We have 10 crystals that contain aluminium and want one with a volume per atom of 8.496 Å³, allowing 0.400 Å³. Calculations with LDA in ABINIT are made for one candidate at a time. For every candidate the mean atomic mass is known beforehand, and we list it below.

```
candidate   structure  mean atomic mass (u)
AlBN2             R3m                 16.45
Li4AlGa3C4      P-43m                 26.00
NbAlO4           Cmmm                 30.65
VAlFe2        Heusler                 47.40
Al2O3            R-3c                 20.39
Al2BAsP2        I-4m2                 33.61
Al2CO           P-6m2                 20.49
AlIn3Sb4        P-43m                107.31
Li2AlGaC2       P-4m2                 22.43
GaAl3N4          P3m1                 25.84
```

For crystals that contain aluminium, earlier results suggest that mean atomic mass and volume per atom mostly rise together. A candidate with a higher mean atomic mass is therefore likely to have a larger volume per atom, and we choose accordingly. The search opens with Al2CO. Its volume per atom is 10.176 Å³. The value lies above the target. Moving to a lower mean atomic mass, we calculate AlBN2, whose mean atomic mass is 16.45 u, and get 7.933 Å³. This is too low, so we turn to a crystal with a higher mean atomic mass: Al2O3, whose mean atomic mass is 20.39 u. It gives 8.256 Å³. This crystal meets the requirement, which completes the search.